## HgTe (zinc blende): matching a target band gap by varying the thickness of a film with (110) faces

The question was at which thickness of a film with (110) faces the band gap of HgTe (zinc blende) reached 0.91 eV, within 0.02 eV. We answered it with PBEsol calculations in PySCF. A prior relaxation with r2SCAN supplied the crystal structures. The answer had to come from runs at 6.9, 9.2, 11.5 and 13.8 Å. Those were the only settings allowed.

The search began at 6.9 Å, which gave 0.98 eV.

The first run sat at the edge of the available settings, and its value came out too high. That left one side to search. 9.2 Å came next and gave 0.91 eV. That fell within the tolerance. No further run was needed.